Adjusting biaxial strain in the (0001) plane to reach a target mean nearest-neighbour distance in Ta2NbN3 (R32)

This search looks for the biaxial strain in the (0001) plane that brings the mean nearest-neighbour distance of Ta2NbN3 (R32) to 2.2352 Å within 0.0020 Å. All runs use r2SCAN in VASP 6.6.1. Runs are possible only at the following settings: 0, +1.2, +2.4 and +3.6 %.

The first run, at 0 %, gives 2.2234 Å. At present the value is too low. Physics tells us that stretching a crystal usually moves its atoms apart, so +2.4 % comes next. Its result is 2.2457 Å.

A straight line through the last two runs reaches the target at about +1.3 %. The nearest available setting is +1.2 %, which gives 2.2344 Å. The search is complete after three runs, since the value meets the tolerance.

The table below lists every run described above, in the order in which it was made.

```
strain (%)  mean nearest-neighbour distance (Å)
0                                        2.2234
2.4                                      2.2457
1.2                                      2.2344
```